Among 11 crystals of two elements, one with a density of states near the Fermi level of 0.362 states/eV per atom within 0.050 states/eV per atom is sought. Candidates are calculated one after another using revPBE in FLEUR MaX-R8.1. A relaxation with r2SCAN preceded these calculations and supplied the crystal structures.

The mean atomic mass of each candidate is already known and is listed below.

| candidate | mean atomic mass (u) |
|---|---|
| RuB2 (P6_3/mmc) | 41 |
| Pt3Sn (Cu3Au type) | 176 |
| AlPd (CsCl type) | 67 |
| V3Au (Pm-3n) | 87 |
| Nb3Sn (Pm-3n) | 99 |
| NbGe2 (P6_222) | 79 |
| LaGa2 (P6/mmm) | 93 |
| AlRh (CsCl type) | 65 |
| MoB2 (P6_3/mmc) | 39 |
| Nb3In (Pm-3n) | 98 |
| MgZn2 (cubic Laves) | 52 |

The choice of candidates rests on a trend seen in earlier results for crystals of two elements, where a higher mean atomic mass mostly comes with a higher density of states near the Fermi level.

The search begins with Nb3In, whose density of states near the Fermi level comes out as 1.604 states/eV per atom. Since the result is too high, MoB2 is chosen next for its lower mean atomic mass (39 u). Its calculation yields 0.207 states/eV per atom. Following a straight line through the two most recent results leads to a mean atomic mass near 46 u. The next candidate is therefore RuB2, at 41 u, giving 0.337 states/eV per atom. This crystal thus meets the target of 0.362 states/eV per atom within the tolerance and ends the search after three runs.